In this exercise, the biaxial strain in the (0001) plane is varied until the Fermi velocity of Co2RhRu (P3m1) equals 3.45 ×10⁵ m/s within 0.02 ×10⁵ m/s. The values are calculated with rSCAN using VASP. All structures entered the calculations in the form obtained from an earlier relaxation with PBEsol. Only the settings -1.5, -0.75, 0, +0.75 and +1.5 % may be used for runs. Intermediate values are not accessible.

At +0.75 %, the initial run gives 3.54 ×10⁵ m/s. This value is too high. One run alone cannot show which way to go, so we next calculate at +1.5 %, with the result 3.44 ×10⁵ m/s.

The result therefore meets the target within the tolerance. In total, two runs were needed. An interpolation between the runs places the exact value 3.45 ×10⁵ m/s at roughly +1.425 %.